Among 12 crystals of two elements, we look for one with a minimum direct gap within 0.200 eV of 3.229 eV. Calculations with mBJ in VASP are run for one candidate at a time. The structures used here come from an earlier relaxation with rev-vdW-DF2. The mean atomic mass of every candidate is already known and is listed below.

| candidate | structure | mean atomic mass (u) |
|---|---|---|
| SnSe | Pnma | 98.8 |
| MoO3 | P2_1/m | 36.0 |
| SnSe | Cmcm | 98.8 |
| BN | Fmm2 | 12.4 |
| BP | Fmm2 | 20.9 |
| SnS | Cmcm | 75.4 |
| BN | P6_3/mmc | 12.4 |
| ZnCl2 | R-3m | 45.4 |
| ZrI4 | P-43m | 119.8 |
| BAs | Fmm2 | 42.9 |
| MoSe2 | P6_3/mmc | 84.6 |
| MoS2 | P6_3/mmc | 53.4 |

Among crystals of two elements, a higher mean atomic mass mostly goes with a smaller minimum direct gap, according to earlier results. We use this to choose the next candidate.

1. The search starts with BAs, which gives 1.053 eV.
2. Since the value is too low, we choose BN (Fmm2), whose mean atomic mass is lower, at 12.4 u. Its result is 6.340 eV.
3. From a straight line through the two latest results, we expect the target near a mean atomic mass of 30.3 u. The nearest remaining candidate is MoO3, with 36.0 u, which gives 3.318 eV.

This crystal meets the target of 3.229 eV within the tolerance, so it is the one we wanted.